Which of the crystals that contain tin has the wanted minimum direct gap

Which of the 9 crystals that contain tin has a minimum direct gap of 2.42 eV, within 0.10 eV? We calculate the minimum direct gap of one candidate after another with HSE06@PBE in GPAW. The geometries were taken from an earlier relaxation with r2SCAN, a method different from the one used here. What we know beforehand is the mean atomic mass of every candidate, listed here:

| candidate | mean atomic mass (u) |
|---|---|
| Cs2SnPbBr6 (Fm-3m) | 107.1 |
| BaAl2SnO6 (R32) | 40.6 |
| Rb2SnCl6 (Fm-3m) | 55.8 |
| SnTe (P6_3/mmc) | 123.2 |
| HfSnO4 (P-42_1m) | 60.2 |
| Cs4SnPb3Br12 (Im-3m) | 111.5 |
| Hf2SiSnO8 (Pm) | 52.6 |
| Cs2GeSnBr2Cl4 (I4/mmm) | 75.9 |
| KSn2Cl5 (I4/mcm) | 56.7 |

Within crystals that contain tin, those with a higher mean atomic mass have in earlier results mostly shown a smaller minimum direct gap, so the mean atomic mass serves as a guide when choosing among the candidates. Cs2GeSnBr2Cl4 is calculated first, and its minimum direct gap is 1.07 eV. Since the result is below the target, we turn to a crystal with a lower mean atomic mass, namely Hf2SiSnO8 (52.6 u). It gives 4.69 eV. The linear estimate from the last two results is a mean atomic mass of roughly 67.2 u. Among those left, HfSnO4, at 60.2 u, is nearest, and its calculation gives 4.42 eV. After three runs, the search stops without finding the crystal it was meant to find. The rule behind the search and the values obtained so far place the wanted mean atomic mass between 60.2 u and 75.9 u, but no remaining candidate has a mean atomic mass in that range. Of the crystals computed, Cs2GeSnBr2Cl4 came closest, with 1.07 eV.